### Control of effective electron mass in Cs2TiCl6 (Fm-3m) by pressure

At which pressure does the effective electron mass of Cs2TiCl6 (Fm-3m) reach 2.37 mₑ, within 0.02 mₑ? This is answered by calculations with TASK in GPAW 26.7.0. All calculations used structures previously relaxed with PBEsol. Runs can be carried out at 0, 1.5, 3, 4.5 and 6 GPa, and at no other setting.

At 0 GPa, the starting point, the result is 3.75 mₑ. An extreme setting was used first, and the value it produced is above the target. Because no setting lies further out, the search proceeds inward to 3 GPa, which gives 2.56 mₑ. Continuing in the same direction, the next run is at 4.5 GPa, giving 2.37 mₑ. The target is reached within the tolerance after three runs, and the search ends here.

In order of execution, the runs described above are as follows.

```
pressure (GPa)  electron mass (mₑ)
0                             3.75
3                             2.56
4.5                           2.37
```